The aim is to identify, among 8 crystals that contain germanium, one whose density equals 6.06 g/cm³ within 0.20 g/cm³. Each candidate is calculated separately in VASP 6.6.1 using PBE. The values of the mean atomic mass, known beforehand for all candidates, are given in the table below.

| candidate | structure | mean atomic mass (u) |
|---|---|---|
| LaCoNiGe2 | P4/mmm | 80.36 |
| NiPdPt2Ge4 | Pm | 105.72 |
| CoIrSiGe | Pmm2 | 87.97 |
| SiGe3O8 | Pmmm | 31.16 |
| BaNi2Ge2 | I4/mmm | 80.00 |
| PbGeO3 | R3c | 65.57 |
| Ti3Ni3Si2Ge | P-6 | 49.83 |
| Si2Ge4SnPb | I-4 | 84.07 |

Among crystals that contain germanium, earlier results indicate that a higher mean atomic mass mostly goes with a higher density. The choice of candidates follows this trend. The initial calculation, for SiGe3O8, returns 5.56 g/cm³. With the value too low, Ti3Ni3Si2Ge is chosen next for its higher mean atomic mass of 49.83 u. The calculation returns 6.13 g/cm³. This is close enough to the target of 6.06 g/cm³, and the search concludes with this crystal after two runs.